Calculations with r2SCAN in the unnamed plane-wave code are used to find which of 13 point defects in crystals that contain oxygen reaches a change in volume per atom of -0.85 %, within 0.20 %. We go through the candidates one by one. Earlier calculations give the distance to the site's neighbours of each candidate. The table below lists these values.

```
candidate  crystal structure                      defect  mean distance to neighbours (Å)
NbO                    Pm-3m   B-doped, cell of 24 atoms                             2.13
SiO2                  rutile                    12.5% Na                             2.04
Ni3O8                    R-3   N-doped, cell of 33 atoms                             1.36
NbVO5                     Cm  Hf-doped, cell of 28 atoms                             2.06
AlWO4                   C2/m  Br-doped, cell of 36 atoms                             2.36
MgSiO3                  Cmcm                      25% Bi                             2.37
BaTiO3                   R3m  Si-doped, cell of 35 atoms                             2.42
Al4Bi2O9                Pbam  Cd-doped, cell of 30 atoms                             2.18
ZnGeO3                   R3c  Cd-doped, cell of 40 atoms                             2.11
MgO2                    Pa-3  Br-doped, cell of 48 atoms                             2.20
Sr3Ti2O7              I4/mmm   S-doped, cell of 48 atoms                             2.33
ZnAg2SiO4                 Pc  As-doped, cell of 32 atoms                             2.35
HfTi2VO8                Cmm2  Cr-doped, cell of 24 atoms                             1.98
```

Among point defects in crystals that contain oxygen, a larger distance to the site's neighbours has mostly gone with a larger change in volume per atom in earlier results. This helps us decide which candidate to try.

First in line is S-doped Sr3Ti2O7. The calculated change in volume per atom is 2.70 %. We are above the target, so the next crystal should have a smaller distance to the site's neighbours. Br-doped MgO2 fits, with 2.20 Å, and gives 4.40 %. This is a setback. Br-doped MgO2 lands further from the target, contrary to the rule of thumb, which shows that the distance to the site's neighbours is not the only factor. We keep searching. We are above the target, so the next crystal should have a smaller distance to the site's neighbours. SiO2 with 12.5% Na fits, with 2.04 Å, and gives 6.13 %. For SiO2 with 12.5% Na the value went the wrong way, although the rule of thumb said otherwise. The distance to the site's neighbours alone does not decide the outcome, and we continue. We are above the target, so the next crystal should have a smaller distance to the site's neighbours. Cr-doped HfTi2VO8 fits, with 1.98 Å, and gives 0.87 %. The value is above the target. We therefore choose N-doped Ni3O8, which has a smaller distance to the site's neighbours of 1.36 Å, and obtain -0.80 %. The result lies within the tolerance, so we have found the crystal we wanted after five runs.